Searching crystals that contain tin for a desired band gap

The question here is which of 12 crystals that contain tin has a band gap of 1.05 eV to within 0.09 eV. We calculate the band gap candidate by candidate with PBEsol+D3, using SIESTA 5.4.2. We start from the formation energy values of the candidates, which earlier calculations have already provided.

| candidate | structure | formation energy (eV/atom) |
|---|---|---|
| KLaSn2O6 | I-42m | -2.2417 |
| Rb2SnCl6 | Fm-3m | -1.7879 |
| SiGeSn2O8 | P-1 | -1.9332 |
| Si2SnN4 | P2_1/m | -0.8266 |
| Rb2GeSnBr6 | P4/mmm | -1.5133 |
| ZnSnO3 | R32 | -1.7631 |
| Sn3N4 | P6_3/m | 0.1132 |
| CdSnO2 | P4mm | -1.0894 |
| Mg6SiSn2 | Immm | -0.1848 |
| ZnSnO3 | R3c | -1.6784 |
| CdAg2SnS4 | I-42m | -0.4239 |
| Rb2SnF6 | Fm-3m | -2.8436 |

Earlier work on crystals that contain tin shows that their formation energy and band gap mostly move in opposite directions: a higher formation energy tends to mean a smaller band gap. This informs our choice.

For Rb2SnCl6, the first candidate, we obtain 2.05 eV.

This is too high, so we turn to a crystal with a higher formation energy: CdSnO2, whose formation energy is -1.0894 eV/atom. It gives 0.50 eV.

The last two results, joined by a straight line, suggest a formation energy of about -1.3373 eV/atom. Among the remaining crystals, Rb2GeSnBr6 with -1.5133 eV/atom is closest. Its result is 0.00 eV.

Against expectation, the value for Rb2GeSnBr6 moved away from the target, so the formation energy is only part of the picture. We continue nonetheless. To bring the result up, we pick a crystal with a lower formation energy, namely ZnSnO3 (R32) (-1.7631 eV/atom), and obtain 0.98 eV.

This is close enough to 1.05 eV to satisfy the tolerance, and we take this crystal as the result.